## Reaching a set volume per atom in NbCrN (P4/nmm) by changing the biaxial strain in the (001) plane

For NbCrN (P4/nmm), which biaxial strain in the (001) plane brings the volume per atom to 10.935 Å³, within 0.010 Å³? We calculate it with PET-MAD-S 1.6, using UPET. Only -1.5, -1, -0.5 and 0 % are possible settings for a run here.

The first run, at 0 %, gives 11.176 Å³. The current value is too high, and stretching a crystal usually gives it more volume. So the next run uses -0.5 %. The result is 11.095 Å³.

A linear estimate through the last two runs points to about -1.49 %. We run the nearest setting, -1.5 %, and obtain 10.931 Å³. The result matches 10.935 Å³ within the tolerance, which ends the search after three runs.